Which of 11 indium-doped crystals has a substitution energy of 0.95 eV, to within 0.10 eV? To answer this, the substitution energy is calculated for one candidate at a time, with PET-OMat-S in UPET 0.3.1.

For each candidate, the change in volume per atom is already known from previous calculations. These values are collected below.

| candidate | crystal structure | defect | change in volume (%) |
|---|---|---|---|
| ZnCu2GeS4 | I-42m | In-doped, cell of 40 atoms | 1.67 |
| MgSe | zinc blende | In-doped, cell of 54 atoms | 0.44 |
| SiGeO4 | I-4 | In-doped, cell of 30 atoms | 4.67 |
| Si3GeSn2N8 | C2 | In-doped, cell of 28 atoms | 4.69 |
| ZnSe | P6_3mc | In-doped, cell of 36 atoms | 2.04 |
| Co2PdPtSi2 | P-4m2 | In-doped, cell of 24 atoms | 1.99 |
| ScS | rock salt | In-doped, cell of 54 atoms | 1.78 |
| Ta | bcc | In-doped, cell of 32 atoms | 0.55 |
| Cd3TeSeS | P3m1 | In-doped, cell of 36 atoms | 0.60 |
| SiGe11 | P3m1 | In-doped, cell of 48 atoms | 1.43 |
| Au5Sn | R32 | In-doped, cell of 24 atoms | -0.45 |

Since earlier results for indium-doped crystals show the substitution energy mostly to be higher when the change in volume per atom is larger, the candidates are chosen with this in mind.

The search begins with In-doped Co2PdPtSi2, for which the calculation gives 1.86 eV.

The result is above the target. We therefore move to a smaller change in volume per atom and take In-doped SiGe11 (1.43 %), which gives 0.61 eV.

The last two results, taken on a straight line, point to a change in volume per atom of about 1.58 %. We therefore take In-doped ZnCu2GeS4, whose change in volume per atom of 1.67 % is nearest, and obtain 1.00 eV.

That matches the target, 0.95 eV, and the search ends here.